Among 13 crystals that contain arsenic, one with a longitudinal speed of sound of 5.457 km/s, within 0.100 km/s, is to be found. Candidates are calculated one by one with PBEsol in the unnamed code. The table below lists the candidates with their mean atomic mass, which is already known.

```
candidate	mean atomic mass (u)
In2AsP (Pm)	83.9
Al2In2SbAsP2 (Pmm2)	67.8
Al4SbAsP2 (Cm)	45.8
AlGa5As3P2N (Pm)	56.4
Al5As2P3 (Imm2)	37.8
Ga2InSbAs2 (P3m1)	87.6
Cu3AsSe4 (P-43m)	72.7
GaIn3SbAs3 (Amm2)	95.1
Al2CuAsSe2 (I-4m2)	58.4
Al3As2P (Imm2)	43.6
Ga4Sb3As (P-43m)	89.9
B5SbAsP3 (R3m)	34.4
Al2Ga2Sb3As (Cm)	79.2
```

For crystals that contain arsenic, earlier results suggest that the longitudinal speed of sound tends to be lower when the mean atomic mass is higher. We let this guide the search.

A calculation for GaIn3SbAs3 comes first and yields 3.948 km/s. Since the value is too low, we look for a lower mean atomic mass. Cu3AsSe4, at 72.7 u, gives 4.189 km/s. This is too low, so we turn to a crystal with a lower mean atomic mass: AlGa5As3P2N, with 56.4 u. It gives 5.486 km/s. This is the crystal we were looking for, so the search ends after three runs.